# Finding the biaxial strain in the (001) plane that gives AlInSbP (Pmm2) a chosen band gap

Which biaxial strain in the (001) plane gives AlInSbP (Pmm2) a band gap of 0.399 eV, within 0.005 eV? Runs with revPBE+D3(BJ) in VASP settle it. Runs are possible only at the following settings: -2, -1, 0, +1 and +2 %.

The search starts at +2 %, with a result of 0.413 eV. Starting at the extreme setting left a value that is too high. Every remaining setting lies on one side. The next run uses +1 % and gives 0.401 eV. Close enough to the target. Search finished after two runs.